Among 13 crystals of four elements, we are looking for one with an effective electron mass of 2.25 mₑ, within 0.03 mₑ. We compute the effective electron mass for one crystal after another, using RPBE in GPAW 26.7.0. The geometry of each crystal comes from an earlier relaxation with PBE.

We start from what earlier calculations tell us about the minimum direct gap of each candidate:

```
candidate    structure  minimum direct gap (eV)
ScAl2BiO6           R3                    3.107
CsRbCd2F6        Fm-3m                    3.359
Ge8Te3Se3S2       Pmm2                    0.544
Cs3KAg2Sb2          Pm                    1.199
Na3BiSbCl9        P3m1                    2.830
Mg2HfTiO6         Pmm2                    3.084
Si2GeSnO8         Pmmm                    1.598
GaCuPCl            R3m                    1.466
YAl2GaN4          Cmmm                    2.068
Ba3HfTi2O9        Pmm2                    2.602
NaLaHf2S6         Amm2                    1.466
Mg2TiSiO6           R3                    3.500
ZrHfPb2O6          R3m                    3.113
```

Earlier results give a useful rule for crystals of four elements: where the minimum direct gap is larger, the effective electron mass is mostly larger as well. We let this guide the choice. Starting with Cs3KAg2Sb2, the effective electron mass is 0.33 mₑ. This is below the target. The next crystal is Mg2TiSiO6, whose minimum direct gap of 3.500 eV is larger. It gives 2.24 mₑ. This is the crystal we were looking for, so the search ends here.